The question for this entry: at which biaxial strain in the (001) plane does the mean nearest-neighbour distance of CeNiSi2 (Cmcm) reach 2.498 Å, within 0.003 Å? We answer it with MACE-MPA-0 calculations in MACE. Calculations can be done at -3, -2, -1 and 0 %, and at no other setting.

At 0 % the result is 2.506 Å.

The current result is too high. It helps to recall that stretching a crystal usually moves its atoms apart. Following that, we moved to -2 %, with a result of 2.477 Å.

A straight line through the last two runs reaches the target at about -0.6 %. The nearest setting we can use is -1 %, and it gives 2.497 Å.

That is within the tolerance, so the search ends here.

The runs described above are listed below in the order in which they were made.

| strain (%) | mean nearest-neighbour distance (Å) |
|---|---|
| 0 | 2.506 |
| -2 | 2.477 |
| -1 | 2.497 |